### Reaching a chosen density in Si3N4 (P31c) by adjusting pressure

Our aim is to tune the pressure until the density of Si3N4 (P31c) equals 3.119 g/cm³ within 0.004 g/cm³, with every step computed using PBE in GPAW. The calculations, however, can only be carried out at 0, 1.5, 3 and 6 GPa, and at no other settings.

At 0 GPa, the initial run gives a value of 3.088 g/cm³. The result up to this point is too low. It is known that pressure raises the density, so the setting has to be shifted accordingly, and with 1.5 GPa the calculation gives 3.108 g/cm³.

Drawing a straight line through the two latest results, we expect the target near 2.3 GPa. We therefore run at 3 GPa, the closest setting available, and obtain 3.129 g/cm³. No available setting reaches the target. The two neighbouring settings 1.5 GPa and 3 GPa bracket 3.119 g/cm³, yet both results miss it by more than the tolerance. Of these, 3 GPa comes closest with 3.129 g/cm³, and a linear interpolation places the target at about 2.3 GPa.